# The formation energy of crystals that contain hafnium: locating a crystal with a wanted value

The question is which of 12 crystals that contain hafnium has a formation energy of -0.4715 eV/atom, within 0.1000 eV/atom. It is answered by calculating the formation energy of the candidates one by one, with PBEsol in CP2K.

The mean nearest-neighbour distance of each candidate is known from earlier calculations and is listed in the following table.

```
candidate,mean nearest-neighbour distance (Å)
SrSc2HfO6 (P4/mmm),2.12
ZrHfTi2O8 (Imm2),1.97
HfTiPb2O6 (Pmm2),2.07
HfNiSi2 (P4/mmm),2.69
Hf3PtSi4 (Pm),2.59
Sr2HfTiO6 (Pmm2),2.10
Sr2HfNbO6 (P2_1/c),2.15
HfSn5C6 (P31m),2.19
CaHfTe3 (Pnma),2.91
HfTiSi2 (Pmmm),2.68
HfC (zinc blende),2.16
Ba2HfTiO6 (Pmm2),2.14
```

From earlier results it is known that, for crystals that contain hafnium, the formation energy is mostly higher when the mean nearest-neighbour distance is larger. This rule, which is limited to crystals that contain hafnium, is followed here.

1. First, ZrHfTi2O8 is calculated, and a value of -3.3211 eV/atom is found.
2. The value is too low. The next candidate is therefore Hf3PtSi4, whose mean nearest-neighbour distance of 2.59 Å is larger, and -0.6948 eV/atom is found for it.
3. A straight line through the last two results puts the target at a mean nearest-neighbour distance of about 2.64 Å. Of the remaining candidates, HfTiSi2 comes nearest, with 2.68 Å, and gives -0.5789 eV/atom.
4. If a straight line is drawn through the last two results, the target is expected at a mean nearest-neighbour distance of about 2.76 Å. The closest candidate left is HfNiSi2 (2.69 Å), for which -0.5329 eV/atom is obtained.

This crystal is therefore the one that was looked for, and the search is complete.